I searched 11 gold-doped crystals for a substitution energy of 1.95 eV, with a tolerance of 0.20 eV, calculating one candidate at a time with r2SCAN in VASP.

For each candidate, the distance to the site's neighbours is known from earlier calculations and is shown below.

| candidate | crystal structure | defect | mean distance to neighbours (Å) |
|---|---|---|---|
| ZnCu2SiSe4 | I-4 | Au-doped, cell of 32 atoms | 2.55 |
| Al2O3 | R-3c | Au-doped, cell of 40 atoms | 2.13 |
| PtSn2 | fluorite | Au-doped, cell of 24 atoms | 2.87 |
| FeNiSb | R3m | Au-doped, cell of 24 atoms | 2.69 |
| ZnF2 | rutile | Au-doped, cell of 24 atoms | 2.25 |
| Al2PtRu | Heusler | Au-doped, cell of 32 atoms | 2.64 |
| TiPt3 | P6_3/mmc | Au-doped, cell of 32 atoms | 2.80 |
| CuPt7 | Fm-3m | Au-doped, cell of 32 atoms | 2.78 |
| In2Pt | antifluorite | Au-doped, cell of 24 atoms | 2.84 |
| ZnCd3Te4 | P-43m | Au-doped, cell of 32 atoms | 2.73 |
| LiPd2Sn | Heusler | Au-doped, cell of 32 atoms | 2.75 |

Earlier results for gold-doped crystals suggest that the substitution energy is mostly lower when the distance to the site's neighbours is larger. That guided my choice.

The first run, on Au-doped In2Pt, gives 0.80 eV. That is too low. The next candidate has a smaller distance to the site's neighbours. It is Au-doped LiPd2Sn, at 2.75 Å, and it gives 1.11 eV. A straight line through the last two results puts the target at a distance to the site's neighbours of about 2.51 Å. Of the candidates left, Au-doped ZnCu2SiSe4 comes nearest with 2.55 Å, and it gives 1.93 eV. So this crystal is the answer, after three runs.